## Which of the crystals that contain niobium has the wanted formation energy

The question is which of 12 crystals that contain niobium has a formation energy of −1.76 eV/atom, within 0.08 eV/atom. We calculate the formation energy with PBE in the unnamed plane-wave code, one candidate at a time. We can start from what earlier calculations tell us, namely the mean nearest-neighbour distance of each candidate:

| candidate | structure | mean nearest-neighbour distance (Å) |
|---|---|---|
| Cs4NbBiBr9Cl3 | Cm | 2.86 |
| NbVS4 | Pmma | 2.27 |
| NbAlMo2 | Heusler | 2.75 |
| HfNbW2C3 | R3m | 2.17 |
| HfTa2Nb3N6 | Cm | 2.19 |
| KLiNbSbO6 | R3 | 2.06 |
| TaNb3Sb4 | Cm | 2.80 |
| AgNbO3 | Fd-3m | 2.13 |
| NbAu7 | Im-3m | 2.86 |
| LiNb2HO6 | R3 | 1.75 |
| TaNb4P5 | R-3m | 2.51 |
| TaNbP2 | Imm2 | 2.54 |

For crystals that contain niobium, the mean nearest-neighbour distance and the formation energy have mostly risen together in earlier results: a larger mean nearest-neighbour distance, a higher formation energy. That tells us where to look next.

Let's begin with HfNbW2C3. Its formation energy is −0.37 eV/atom. Too high. We go to a smaller mean nearest-neighbour distance and take LiNb2HO6, whose mean nearest-neighbour distance is 1.75 Å. That gives −2.16 eV/atom. Since that's too low, we look for a larger mean nearest-neighbour distance. For KLiNbSbO6 the mean nearest-neighbour distance is 2.06 Å, and the result is −1.99 eV/atom. The value is below the target, so we move to AgNbO3, with its larger mean nearest-neighbour distance of 2.13 Å. It gives −1.80 eV/atom. So this crystal is the match, and the search ends after four runs.